This search looked for a crystal among 10 crystals of three elements with a band gap of 2.83 eV, within 0.10 eV. The band gap was computed one candidate at a time, with PBE in the unnamed plane-wave code.

The following table gives the formation energy of the candidates, which had been calculated earlier.

| candidate | structure | formation energy (eV/atom) |
|---|---|---|
| Ga3InN4 | Cm | -0.2533 |
| Li6MgO4 | P6_3mc | -1.8570 |
| MoPbO4 | I4_1/a | -1.8419 |
| Li6BiAs | P4/mmm | -0.6018 |
| LaOs4P12 | Im-3 | -0.6448 |
| ZrSiO4 | P2/c | -2.8246 |
| Hf3Sn3N8 | P-6 | -0.5397 |
| Mn3SnP | R-3m | 0.0284 |
| GdCuAs2 | P4/nmm | -0.8371 |
| Fe3NiPt2 | C2/m | -0.0833 |

For crystals of three elements, earlier results had shown that a higher formation energy mostly went with a smaller band gap. The next candidate was chosen with this in mind.

For the first candidate, Li6BiAs, the band gap was 0.48 eV. Since the result was below the target, I moved to a lower formation energy and took MoPbO4 (-1.8419 eV/atom). This gave 2.83 eV. This identified the crystal that had been sought, so no more candidates were checked.